Calculations with r2SCAN+D3(BJ) in GPAW are used to find the share of Se replaced by I that brings the lattice parameter a of ZrSn3Se8 (P-3m1) to 7.6371 Å within 0.0060 Å. Only the following settings can be evaluated: 0, 4.17, 6.25 and 12.5 %.

The first run, at 12.5 %, gives 7.7505 Å. The first run used the setting at one end of the available range, and its result was too high. Only settings on one side therefore remain, and the next run uses 6.25 %. It gives 7.7011 Å. As the last step was in the right direction but too small, the setting is advanced to 4.17 %. The result is 7.6727 Å. The linear estimate based on the last two runs is approximately 1.6 %. The closest setting that can be used is 0 %, and it yields 7.6393 Å. This is within the tolerance of the target, and the search ends.